The goal is the share of Mg replaced by Zn at which Mg2SnO4 (Pbam) has a mean nearest-neighbour distance of 2.040 Å, to within 0.004 Å. Each run uses MACE-MPA-0 in MACE. The choice of setting is limited to 0, 25, 50, 75 and 100 %.

Start at 75 %. This gives 1.985 Å.
The value is too low, and one point gives no direction. A second run at 25 % gives 2.040 Å.
The target is met at 25 %, with 2.040 Å. That took two runs in total.